For 11 crystals of space group R3, the volume per atom is not yet known. The crystal that reaches 35.03 Å³, within 0.50 Å³, is located by calculating the candidates successively with MACE-MPA-0 in MACE.

Known in advance for all candidates is the mean atomic mass, as listed here:

```
candidate,mean atomic mass (u)
GaIn6Sb7,115.07
Be4CdAu3,92.42
LiAlSn2O6,36.73
LuSc2AlO6,38.79
Al2GaInS6,43.09
Sc2AlGaSe6,66.04
Al4Ni3Pt,59.89
LaScRu2O6,48.20
Li2TaVO6,34.18
Y2GaInO6,45.83
SnBiPS6,61.22
```

Earlier results for crystals of space group R3 show that those with a higher mean atomic mass mostly have a larger volume per atom. This guides the choice of candidates.

The search begins with LiAlSn2O6. Its volume per atom is calculated to be 10.93 Å³. This is too low, so a crystal with a higher mean atomic mass is taken next: Be4CdAu3, whose mean atomic mass is 92.42 u. It gives 13.29 Å³. Being too low, this result points to a crystal with a higher mean atomic mass. The choice falls on GaIn6Sb7 (115.07 u), which yields 35.11 Å³. This crystal is the one sought, and the search concludes after three runs.